For YScIn2N4 (Cm), the biaxial strain in the (100) plane is sought at which the in-plane stress equals -3.952 GPa within a tolerance of 0.800 GPa. The calculations are done with LDA in CP2K. A run may be performed at each of the settings -2, -1, +1 and +2 %, but at no other setting.

At +2 %, the first calculation yields 7.462 GPa. The result so far is too high, and since more stretching needs more tensile stress, the setting +1 % is the appropriate next step. It gives 3.884 GPa.

Taking the last two runs and assuming a straight line, the target is expected near -1.2 %. The nearest possible setting is -1 %, and it gives -4.194 GPa. This lies within the tolerance of the target value, and no further runs are needed.